The question is at which strain along [0001] under uniaxial stress the transverse strain of Cu (hcp) reaches 0.39 %. A tolerance of 0.04 % is allowed. Calculations with EAM in LAMMPS 22 Jul 2025 answer it. The available settings are -1.6, -0.8, +0.8 and +1.6 %. No others can be used.

The search begins at -0.8 %. This gives 0.19 %.

The value so far is too low. We know that a crystal that is stretched in one direction usually shrinks across it. The next setting is therefore -1.6 %. It gives 0.42 %. That lies within the tolerance. The search took two runs.